A crystal with a set lattice parameter a, chosen from crystals of the ReO3 type

The lattice parameter a of 11 crystals of the ReO3 type is calculated one by one with PBEsol in VASP until one comes within 0.040 Å of 4.889 Å.

The candidates are listed below together with their known mean atomic masses.

```json
[
  {"candidate": "Na3N", "mean atomic mass (u)": 20.74},
  {"candidate": "Li3N", "mean atomic mass (u)": 8.71},
  {"candidate": "CoF3", "mean atomic mass (u)": 28.98},
  {"candidate": "InF3", "mean atomic mass (u)": 42.95},
  {"candidate": "YF3", "mean atomic mass (u)": 36.48},
  {"candidate": "CoCl3", "mean atomic mass (u)": 41.32},
  {"candidate": "TiF3", "mean atomic mass (u)": 26.22},
  {"candidate": "BH3", "mean atomic mass (u)": 3.46},
  {"candidate": "CoBr3", "mean atomic mass (u)": 74.66},
  {"candidate": "YCl3", "mean atomic mass (u)": 48.81},
  {"candidate": "BiH3", "mean atomic mass (u)": 53.00}
]
```

Since earlier results for crystals of the ReO3 type show a higher mean atomic mass mostly going with a larger lattice parameter a, the mean atomic mass is used to guide the choice.

1. The first candidate is BiH3, and its lattice parameter a comes out as 4.155 Å.
2. The result lies below the target. The next candidate therefore has a higher mean atomic mass: CoBr3, at 74.66 u, which gives 4.864 Å.

This is the crystal sought, since its result meets the target of 4.889 Å.